To find the biaxial strain in the (001) plane at which GeO2 (rutile) has an in-plane stress of -3.57 GPa (within 0.70 GPa), calculations were run with PBEsol using Quantum ESPRESSO. Within this data set, results can only be looked up at -2, -1, +1 and +2 %.

The first setting tried is -2 %, and the result is -7.97 GPa. We know that more stretching needs more tensile stress. With the value so far too low, the next run is placed at +1 %. It gives 3.34 GPa. Following a straight line through the two most recent runs, the target would be met at roughly -0.8 %. At -1 %, the nearest setting, the result is -3.78 GPa. The result is within the tolerance, so the search stops here.